Target: a density of 5.38 g/cm³, within 0.10 g/cm³, among 12 crystals of space group P2_1. Each candidate is calculated in turn using LDA in CP2K.

The candidates are listed below with their mean atomic mass, which is already known.

```
candidate  mean atomic mass (u)
AlGaInN3                   42.3
SbP                        76.4
Ge5Pb                      95.1
Ge5Sn                      80.3
InNi2Sb                    88.5
ScAlInN3                   38.1
FeNiSi2                    42.7
AsP                        52.9
ScGaInN3                   45.3
Mg2SiGeN4                  25.7
Zn2SiGeN4                  35.9
Co2SiGe                    54.6
```

Earlier results suggest that, within crystals of space group P2_1, the density is mostly higher where the mean atomic mass is higher. This informs the next choice.

First comes Ge5Sn. Its density is 6.26 g/cm³.

The last result is too high, so a crystal with a lower mean atomic mass comes next: SbP, at 76.4 u. It gives 5.44 g/cm³.

Close enough to 5.38 g/cm³, so this crystal is the one looked for.